We want to find the pressure at which Al6CuPt2 (P-3m1) has a lattice parameter c of 10.1220 Å, give or take 0.0070 Å. To do so, we run calculations with MACE-MPA-0 in MACE 0.3.16. Only the following settings can be computed: 0, 2, 4 and 6 GPa.

The first run, at 6 GPa, gives 10.0804 Å. With the current result too low, physics offers a clear hint: pressure usually shortens the lattice parameters. Following that hint, the search moves to 4 GPa, which gives 10.1236 Å. This is close enough to the target of 10.1220 Å, so the search stops after two runs. If we interpolate between the runs, the setting for exactly 10.1220 Å comes out at about 4.07 GPa.